**BaS2 (C2/c): solving for the share of S replaced by Se that yields a given lattice parameter b**

The question here is at which share of S replaced by Se the lattice parameter b of BaS2 (C2/c) reaches 4.99 Å, within 0.01 Å. We answer it with PBE calculations in VASP. Calculations are possible at 0, 25, 50, 75 and 100 %, and at no other settings.

Running at 50 % first, we obtain 4.91 Å.

Too low so far. A second run at 0 % will show which direction to take, and it gives 4.80 Å.

Going by a straight line through the two latest results, the target should be at roughly 86 %. So we take 75 %, the nearest available, and obtain 4.95 Å.

Drawing a straight line through the last two points puts the target near 95 %. We run at 100 %, the closest setting we can use, and get 4.99 Å.

That is close enough to 4.99 Å, and the search ends after four runs.